**Maximum atomic spin moment across crystals that contain nickel: locating a match**

The search covers 12 crystals that contain nickel. Goal: a maximum atomic spin moment of 3.27 μB, within 0.06 μB. Each candidate is run separately with optB88-vdW in VASP. All crystals were relaxed with PBEsol first. Known from earlier calculations, the density of states near the Fermi level values of the candidates are as follows.

```
candidate	structure	DOS within 0.2 eV of the Fermi level (states/eV per atom)
MnCoNi2	P2/m	1.362
FeCoNiPt	Pmmm	0.684
Mn2Ni4HgSi	R-3m	0.626
Co2Ni3Pt3	P4mm	1.452
Mn2Ni3Pt3	P4mm	1.010
Mn3Co3Ni2N2	P4mm	1.180
NiPd	CsCl type	1.625
FeNi	R-3m	1.173
Fe4CoNiPt2	Cm	0.882
MnFe2CoNi4	Pmmm	0.908
Mn3Co3Ni2N2	P-4m2	0.978
CoNi6Cu	P4/mmm	1.175
```

The choice rests on earlier results for crystals that contain nickel. There, the maximum atomic spin moment is mostly smaller where the density of states near the Fermi level is higher.

First up: Fe4CoNiPt2. Result: 2.71 μB.

Too low. A crystal with a lower density of states near the Fermi level comes next: FeCoNiPt, at 0.684 states/eV per atom. It gives 2.82 μB.

To bring the value up, the next candidate has a lower density of states near the Fermi level: Mn2Ni4HgSi (0.626 states/eV per atom). It returns 3.27 μB.

The search ends with Mn2Ni4HgSi, at 3.27 μB, after three runs.